Finding the share of Se replaced by Te that gives GeSn2Se6 (single layer) a chosen formation energy

This search looks for the share of Se replaced by Te that gives GeSn2Se6 (single layer) a formation energy of -0.107 eV/atom ± 0.010 eV/atom. The runs are made with PBE in SIESTA 5.4.2. The available settings are limited to 0, 33.3, 50, 83.3 and 100 %.

The search begins at 100 %, which gives 0.001 eV/atom. The first run used a setting at one end of the range. Its value was too high. Only settings on one side remain. The next run uses 50 %. It gives -0.107 eV/atom. This matches the target of -0.107 eV/atom within the tolerance. The search stops here.